### Tuning the phonon-limited electron mobility at 300 K of GaN (wurtzite) by strain along [0001] under uniaxial stress

The question addressed here is at which strain along [0001] under uniaxial stress the phonon-limited electron mobility at 300 K of GaN (wurtzite) comes to 1266.41 cm²/(V s) within 20.00 cm²/(V s). Calculations with PBEsol in Quantum ESPRESSO 7.5 provide the answer. Mobilities combine HSE06 bands (VASP) with GGA electron–phonon couplings (Quantum ESPRESSO). Runs can be carried out at -3.6, -2.4, -1.2 and 0 %, and at no other setting.

The opening run is made at 0 % and gives 1603.54 cm²/(V s). The value from the first run, made at the end of the available range, is too high. The search accordingly moves to the settings that remain on one side, beginning with -1.2 %, which gives 1498.40 cm²/(V s). By a linear estimate through the last two points, the target lies at about -3.8 %. The next run therefore uses -3.6 % and gives 1261.60 cm²/(V s). This satisfies the tolerance, which concludes the search.